The target is a band gap of 3.153 eV, with a tolerance of 0.100 eV. There are 8 crystals of three elements to choose from. We calculate them one at a time, with HSE06 in the unnamed plane-wave code. We already know the formation energy for every candidate from earlier calculations. Here they are.

| candidate | structure | formation energy (eV/atom) |
|---|---|---|
| HgPb3Se4 | P-43m | −0.34 |
| Al10WMo | P321 | −0.23 |
| CdSiN2 | Pna2_1 | −0.62 |
| Mg5CdSe6 | Cm | −1.30 |
| NbBiO4 | P2/c | −2.12 |
| Ta2Nb4C3 | P-3m1 | −0.71 |
| TaMoSi | P-62m | −0.63 |
| GaAgSe2 | I-42d | −0.58 |

The formation energy is a good guide here. For crystals of three elements, earlier results show that a higher formation energy mostly means a smaller band gap. We choose candidates with this in mind.

Let us begin with HgPb3Se4. Its band gap is 0.247 eV.

The value lies below the target. The next candidate should have a lower formation energy. Mg5CdSe6 has −1.30 eV/atom, and it gives 3.169 eV.

That is a match. The crystal meets the target of 3.153 eV, and the search ends after two runs.